The maximum zone-centre phonon frequency without LO shift across crystals of space group Pmmm and how to locate a target value

We have 11 crystals of space group Pmmm and want one with a maximum zone-centre phonon frequency without LO shift of 677 cm⁻¹, give or take 20 cm⁻¹. The maximum zone-centre phonon frequency without LO shift is calculated with LDA, using CP2K, for one crystal at a time.

The table below lists the volume per atom of each candidate, taken from earlier calculations.

```json
[
  {"candidate": "Sn3Sb", "volume per atom (Å³)": 27.296},
  {"candidate": "CsKCa2P2", "volume per atom (Å³)": 33.637},
  {"candidate": "AlGaCu", "volume per atom (Å³)": 15.482},
  {"candidate": "Sc3AlN4", "volume per atom (Å³)": 10.258},
  {"candidate": "Ti2SiGe", "volume per atom (Å³)": 14.513},
  {"candidate": "CsKCa2As2", "volume per atom (Å³)": 35.792},
  {"candidate": "Hg3SiTe", "volume per atom (Å³)": 24.006},
  {"candidate": "CsKCa2Sb2", "volume per atom (Å³)": 42.323},
  {"candidate": "CsCdI2Br", "volume per atom (Å³)": 36.384},
  {"candidate": "Cd3SiTe", "volume per atom (Å³)": 24.007},
  {"candidate": "ZrAlB4", "volume per atom (Å³)": 9.056}
]
```

For crystals of space group Pmmm, earlier results give a useful rule: the volume per atom and the maximum zone-centre phonon frequency without LO shift mostly move in opposite directions, so a larger volume per atom points to a lower maximum zone-centre phonon frequency without LO shift. We let this guide the search.

We begin with CsKCa2As2, which gives 215 cm⁻¹. We fell short, so next comes Ti2SiGe, whose volume per atom of 14.513 Å³ is smaller. Its result is 377 cm⁻¹. Too low. We therefore choose ZrAlB4, with a smaller volume per atom of 9.056 Å³, and obtain 959 cm⁻¹. Fitting a straight line through the last two points, we aim for a volume per atom of about 11.700 Å³. That leads us to Sc3AlN4 (10.258 Å³), which gives 699 cm⁻¹. After four runs, the search ends without a match. The results so far, together with the rule that guided the search, place the wanted crystal at a volume per atom between 10.258 Å³ and 14.513 Å³, but none of the untried candidates falls in that range. The closest result was that of Sc3AlN4, at 699 cm⁻¹.